I have 11 sheets that contain zirconium to choose from, and I want one with a work function of 4.91 eV within 0.04 eV. I compute the work function for one candidate at a time, with PBE+D3(BJ) in the unnamed plane-wave code. The table below gives the mean nearest-neighbour distance of each candidate, as known from earlier calculations.

```
candidate            form  mean nearest-neighbour distance (Å)
ZrTiTe4      single layer                                 2.80
ZrHfTaSe6        2 layers                                 2.63
ZrTe2            3 layers                                 2.89
ZrHf2Nb2S10  single layer                                 2.51
ZrTi2SnTe8       2 layers                                 2.79
Zr2HfTaS8        2 layers                                 2.50
ZrHfTe2Se2       2 layers                                 2.74
ZrSe3            2 layers                                 2.56
ZrTiSe4      single layer                                 2.59
ZrSnSe4          3 layers                                 2.69
Zr3SnS8          2 layers                                 2.57
```

Earlier results for sheets that contain zirconium indicate that the work function tends to be smaller when the mean nearest-neighbour distance is larger, so I chose candidates with this in mind. First I calculated ZrTiSe4, and the work function is 5.32 eV. Since the result is too high, I moved to ZrSnSe4, whose mean nearest-neighbour distance is larger at 2.69 Å. The result is 5.85 eV. Against the rule of thumb, ZrSnSe4 took the result further from the target. The mean nearest-neighbour distance is clearly not the only factor, and the search goes on. Since the result is too high, I moved to ZrTe2, whose mean nearest-neighbour distance is larger at 2.89 Å. The result is 4.89 eV. This is the crystal I was looking for, so the search ends after three runs.